### Searching among single layers for a given in-plane Young's modulus

Among 12 single layers, we look for one whose in-plane Young's modulus is 44.6 N/m, to within 6.0 N/m. Each candidate is calculated in turn with PBEsol, using Quantum ESPRESSO. We begin from the mean nearest-neighbour distance of the candidates, available from earlier calculations and listed below.

```
candidate  mean nearest-neighbour distance (Å)
Si                                       2.242
MoO2                                     2.020
AlBP2                                    1.962
Rb2O                                     2.722
PbBi2Te4                                 3.112
PbTe                                     2.993
TiS2                                     2.402
Sb2Se3                                   2.819
B3P2N                                    1.592
PbI2                                     3.213
P                                        2.214
CuBr                                     2.447
```

Among single layers, a larger mean nearest-neighbour distance has mostly gone together with a lower in-plane Young's modulus in earlier results, and the search makes use of this.

First we calculate Sb2Se3, which gives 67.8 N/m.

Since the value is too high, the next candidate is PbTe, with a larger mean nearest-neighbour distance of 2.993 Å. Its result is 47.8 N/m.

This crystal satisfies the search, which ends here after two runs.